For HfS2 (CdI2 type), the shear strain between [1-100] and [11-20] is varied until the band gap reaches 1.844 eV within 0.005 eV. Each run is a DD-RSH-CAM calculation in VASP. The geometries come from an earlier relaxation with r2SCAN+D3(BJ). Results are available for 0, +1.2, +2.4 and +3.6 %, and nowhere in between.

A first calculation at 0 % yields 1.855 eV. A first run at the edge of the range gave a value that was too high. Because settings remain on one side only, +2.4 % is tried next. It gives 1.806 eV.

The runs at 0 % and +2.4 % enclose the target. At +1.2 %, between them, the result is 1.830 eV. Between 0 % and +1.2 %, two neighbouring settings, the results bracket 1.844 eV, but neither is within the tolerance. 0 % is the nearer of the pair and gives 1.855 eV. Drawing a straight line between the two results suggests that the target would be reached at about +0.5 %.

Below is a record of each run described so far, listed in the order in which it was carried out.

```
strain (%)	band gap (eV)
0	1.855
2.4	1.806
1.2	1.830
```